At which thickness of a film with (100) faces does the surface energy of LaHS (P4/nmm) reach 0.74 J/m², within 0.01 J/m²? Calculations with PET-OMat-S in UPET 0.3.1 answer this. The available settings are 4.1, 8.1, 12.2 and 16.3 Å. No others can be used.

We start at 8.1 Å. The result is 0.90 J/m². This lies above the target. To learn which way to go, a second run follows at 16.3 Å. It yields 0.94 J/m². The last step went the wrong way. Going to 4.1 Å instead gives 0.74 J/m². The result lies within the tolerance. No further runs are needed.